Using vdW-DF-cx in SIESTA, I searched for the strain along [0001] under uniaxial stress at which the calculated volume per atom of BaTiO3 (R3m) equals 12.85 Å³ to within 0.01 Å³. Calculations can be carried out only at the following settings: -1.5, -1, -0.5 and 0 %.

The first run, at 0 %, gave 12.88 Å³.

The value obtained so far was too high. Since stretching a crystal usually gives it more volume, I chose −0.5 % as the next setting, which gave 12.83 Å³.

For the adjacent settings −0.5 % and 0 %, the results enclose 12.85 Å³ but remain outside the tolerance. I found the closest agreement for −0.5 %, with 12.83 Å³. Linear interpolation between −0.5 % and 0 % suggests that the target corresponds to about −0.30 %.